**Target strain normal to the plane for Mg2GeO4 (I-42d): search over biaxial strain in the (001) plane**

Calculations with r2SCAN in VASP are used to determine the biaxial strain in the (001) plane at which the strain normal to the plane of Mg2GeO4 (I-42d) equals −1.5 %, within 0.3 %. Calculations are available only at the following settings: -3, -1.5, +1.5 and +3 %.

The search starts at −3 %, with a result of 3.6 %.

It is known that a crystal that is stretched in a plane usually gets thinner across it. As the value was too high, the search moved to −1.5 %, and the result was 1.7 %.

A straight line through the last two runs reaches the target at about +1.0 %. The nearest available setting is +1.5 %, which gives −1.6 %.

This meets the target within the tolerance. In total, three runs were needed.